At which share of Hg replaced by Mg does the lattice parameter c of Hg2GeSe4 (I-4) come to 5.746 Å, within 0.006 Å? Calculations with optB88-vdW, carried out in SIESTA 5.4.2, are used to answer this. Calculations can be carried out only at the following settings: 0, 25, 50, 75 and 100 %.

The first run, at 50 %, gives 5.850 Å. As the value exceeds the target and one point gives no direction, a second calculation is carried out at 25 %. It yields 5.858 Å. The last step took the result further from the target, so the search turns to 100 %, on the other side. It gives 5.743 Å. The result agrees with the target of 5.746 Å within the tolerance, so the search is complete after three runs. By interpolation between the runs, a value of exactly 5.746 Å corresponds to about 98.6 %.